BaClF (P4/nmm): volume per atom controlled by pressure

We look for the pressure that brings the volume per atom of BaClF (P4/nmm) to 22.744 Å³, within 0.100 Å³, using PBE calculations in Quantum ESPRESSO. Only the settings 0, 1.5, 3 and 4.5 GPa are available for runs.

First run: 0 GPa, giving 24.168 Å³. The result so far is too high. As pressure lowers the volume per atom, the search moves to 3 GPa, which yields 22.704 Å³. The result is close enough to 22.744 Å³, and the search is complete after two runs.